# The biaxial strain in the (001) plane at which CrMoO6 (Amm2) reaches a given density

This part of the data set asks at which biaxial strain in the (001) plane the density of CrMoO6 (Amm2) reaches 3.572 g/cm³, within 0.006 g/cm³. The answer comes from calculations with PBEsol in VASP 6.6.1. Calculations exist at 0, +1.2, +2.4 and +3.6 %. Settings in between were not run.

At 0 %, the first calculation gives 3.692 g/cm³. So far the value is too high. It is known that stretching a crystal usually lowers its density. This points to +1.2 % as the next setting, and the run there gives 3.656 g/cm³. Following a straight line through the two most recent runs, the target would be met at roughly +4.0 %. At +3.6 %, the nearest setting, the result is 3.568 g/cm³. The result is within the tolerance, so the search stops here.